## Finding a suitable band gap among crystals that contain indium

Using HSE06 in VASP 6.6.1, we calculate the band gap of 10 crystals that contain indium one at a time until one reaches 0.955 eV, within 0.060 eV. The crystal structures entering these calculations had been relaxed with PBEsol in a prior step. Each candidate's mean atomic mass, known beforehand, appears in the table below.

```
candidate,mean atomic mass (u)
Ca2InSbO6 (P4/mmm),41.27
In3AgSb2Te2 (P-4m2),118.88
AlInCdO4 (R3m),45.46
Al3Ga4InP8 (Pm),45.15
YSc2InN4 (I4/mmm),43.71
GaInB2N4 (I-4),32.77
Sc2AlInN4 (R-3m),35.97
Ba3In2O6 (I4/mmm),67.06
Ga2In2As3P (Pmm2),78.10
Al2InBN4 (P3m1),29.45
```

Within crystals that contain indium, earlier results link a higher mean atomic mass to a smaller band gap in most cases, which offers a guide for the search.

1. A first calculation on YSc2InN4 yields 1.606 eV.
2. As the value is too high, the next candidate should have a higher mean atomic mass. For Ba3In2O6, with 67.06 u, the calculation gives 2.285 eV.
3. Against the guiding tendency, Ba3In2O6 ends up further from the target, a reminder that the mean atomic mass is not all that counts. We carry on. Being above the target, this result leads us to In3AgSb2Te2, which has a higher mean atomic mass of 118.88 u. The calculation returns 0.496 eV.
4. Since the value is too low, we move to a crystal with a lower mean atomic mass, namely Ga2In2As3P at 78.10 u. Its result is 0.985 eV.

This crystal is therefore the one being looked for, and the search stops.